Selecting from crystals of space group I4/mmm by mean nearest-neighbour distance

We searched 12 crystals of space group I4/mmm for one with a mean nearest-neighbour distance of 2.4412 Å, within 0.0300 Å. Each candidate was calculated in turn with optPBE-vdW in VASP 6.6.1. The table lists the mean atomic mass of each candidate, which was already known.

| candidate | mean atomic mass (u) |
|---|---|
| NiCu2 | 61.93 |
| VGe2 | 65.40 |
| Cu2Pt | 107.39 |
| Cu2Pd | 77.84 |
| Mn2Al | 45.62 |
| HgF | 109.79 |
| TiAu2 | 147.27 |
| BaO2 | 56.44 |
| TiPd2 | 86.90 |
| NbF4 | 33.78 |
| MoGe2 | 80.40 |
| Cu2Ag | 78.32 |

Earlier results for crystals of space group I4/mmm show that those with a higher mean atomic mass mostly have a larger mean nearest-neighbour distance. We used this to guide the choice.

1. The first candidate is NbF4. Its mean nearest-neighbour distance is 1.9590 Å.
2. The result falls short of the target. MoGe2, with its higher mean atomic mass of 80.40 u, gives 2.6987 Å.
3. A straight line through the last two results puts the target at a mean atomic mass of about 64.17 u. Of the remaining candidates, VGe2 comes nearest (65.40 u). It gives 2.6672 Å.
4. To lower the result, we chose Mn2Al, whose mean atomic mass is lower (45.62 u). This gives 2.4228 Å.

This is the crystal that was sought.